## Target minimum direct gap for Ge2N2O (Cmc2_1): search over biaxial strain in the (001) plane

The search looks for the biaxial strain in the (001) plane that brings the minimum direct gap of Ge2N2O (Cmc2_1) to 2.952 eV within 0.010 eV, using PBEsol calculations in Quantum ESPRESSO. Calculations can be run at -0.5, 0, +0.5 and +1 % and at no other settings.

At +1 %, the first calculation gives 2.764 eV. The first run used an end of the available range and gave a value below the target. Only settings on one side remain, so 0 % is run next. It gives 2.921 eV. The last step moved toward the target without reaching it. At -0.5 %, further on, the result is 2.993 eV. Neither of the neighbouring settings -0.5 % and 0 % gives a result within the tolerance, although 2.952 eV lies between their results. The nearer result is that of 0 %, 2.921 eV. The target would be reached at about -0.22 % on a straight line between them.